The search concerned 14 crystals of the Cu3Au type. An elastic constant C12 of 116.8 GPa, with a tolerance of 7.0 GPa, was to be found, and the candidates were calculated one at a time at the PBEsol level with SIESTA 5.4.2. From earlier calculations, the following values of mean nearest-neighbour distance are available for the candidates.

```
candidate	mean nearest-neighbour distance (Å)
FeNi3	2.47
Pd3Pt	2.74
Cd3Pd	2.95
Al3Ni	2.69
NiAu3	2.80
MnZn3	2.64
ScAl3	2.88
LaTl3	3.40
NaGe3	3.01
Cu3Ge	2.60
ScPd3	2.79
AlCu3	2.57
NaPb3	3.44
NbZn3	2.73
```

The selection is guided by earlier results for crystals of the Cu3Au type, in which a larger mean nearest-neighbour distance mostly went with a lower elastic constant C12.

For ScAl3, calculated first, the result was 43.0 GPa.

Since the last result was too low, a candidate with a smaller mean nearest-neighbour distance was taken. For Cu3Ge (2.60 Å), 120.4 GPa was obtained.

The target of 116.8 GPa is thus met within the tolerance, and the search is concluded after two runs.